The density of crystals of four elements and the search for a match

We look among 8 crystals of four elements for a density of 4.7 g/cm³, within 0.1 g/cm³. The density is computed for a single candidate at a time, using rigid-ion Morse in LAMMPS.

We already know the mean atomic mass of all candidates. Here it is.

```
candidate,structure,mean atomic mass (u)
BaSr2Ti3O9,Cmmm,40.0
SrCaZr2O6,P4/mmm,40.6
Ba2SrSn3O9,Cmmm,57.5
MgZn2SiO5,P4/nmm,29.2
Sr2TiSnO6,Fm-3m,43.8
Sr2ZrSnO6,C2/m,48.1
BaSc2ZrO6,P4/mmm,41.4
TiNi2SnO6,R3,38.0
```

A rule of thumb guides the next pick. In earlier results for crystals of four elements, those with a higher mean atomic mass mostly have a higher density.

1. TiNi2SnO6 comes first. It gives 5.8 g/cm³.
2. Too high. MgZn2SiO5 has a lower mean atomic mass, namely 29.2 u, so it comes next. It gives 4.6 g/cm³.

The result is within the tolerance of the target value. This crystal is the answer.